The question is which biaxial strain in the (001) plane gives TaVO5 (P2_1/m) a minimum direct gap of 2.039 eV, allowing 0.008 eV. It is settled by PBE+D3(BJ) calculations in VASP. Calculations are available only at the following settings: 0, +1.2, +2.4 and +3.6 %.

At 0 %, the starting point, the result is 2.100 eV. Too high a value at the very first setting, which lies at one end of the range, leaves settings on one side only. Of these, +1.2 % is tried next and gives 2.060 eV. Moving further in the same direction, to +2.4 %, gives 2.022 eV. No setting meets the target. Neighbouring settings +1.2 % and +2.4 % give results on either side of 2.039 eV, both outside the tolerance. Of the two, +2.4 % comes closest with 2.022 eV, and a linear interpolation places the target at about +1.9 %.